Finding the pressure that gives ZrNi2 (cubic Laves) the wanted lattice parameter a

At what pressure does ZrNi2 (cubic Laves) reach a lattice parameter a of 6.86 Å, within 0.01 Å? To find out, I run calculations with PET-OMat-S in UPET. Runs are possible only at the following settings: 0, 1.5, 3 and 6 GPa.

The run at 0 GPa comes out at 6.95 Å. So far the result is too high. It is known that pressure usually shortens the lattice parameters. That points to 1.5 GPa as the next setting, and it gives 6.92 Å.

Still short of the target in the same direction. The run at 3 GPa gives 6.90 Å. From the last two runs, a linear estimate gives 6.0 GPa. The closest setting available is 6 GPa, and it gives 6.86 Å. With this result inside the tolerance, the search is complete after four runs.